At which biaxial strain in the (001) plane does the in-plane stress of NaSrTa2O6 (Cmmm) reach 5.5 GPa, within 0.6 GPa? We answer this with LDA calculations in VASP. Only the settings -2, -1, +1 and +2 % are available for runs.

Start with −2 %: the result is −5.9 GPa. The value is too low. Since more stretching needs more tensile stress, the next setting to try is +1 %, which gives 2.9 GPa.

From the last two runs, a linear estimate puts the target at about +1.9 %. At +2 %, the nearest available setting, the result is 5.8 GPa. This meets the target within the tolerance, and the search ends.